The question is which of 10 crystals of space group Pnnm has a formation energy of −1.074 eV/atom, within 0.090 eV/atom. The formation energy is calculated with PBE+U in VASP, one candidate at a time. Each candidate comes with a known mean atomic mass, listed here.

```
candidate,mean atomic mass (u)
Li4MnB2O6,15
Mn2FeB2O6,26
Na2CrCuF6,28
Cs2Ni6O7,49
GdFe2Ru2Ge2,88
EuFe2Co2Ge2,75
GdFe4Ge2,75
GdW4Si2,136
K3ScCo2O6,31
Sr2EuAu8Sn3,161
```

Within crystals of space group Pnnm, those with a higher mean atomic mass have mostly shown a higher formation energy in earlier results, and the selection follows this rule. The search opens with K3ScCo2O6, at −2.016 eV/atom. The next candidate, EuFe2Co2Ge2, has a higher mean atomic mass of 75 u, chosen because the last result was too low. Its result is −0.188 eV/atom. From a linear estimate, the target should correspond to a mean atomic mass of about 54 u. Next is Cs2Ni6O7, whose mean atomic mass of 49 u is nearest to that, giving −1.084 eV/atom. After three runs, Cs2Ni6O7 gives −1.084 eV/atom and meets the target.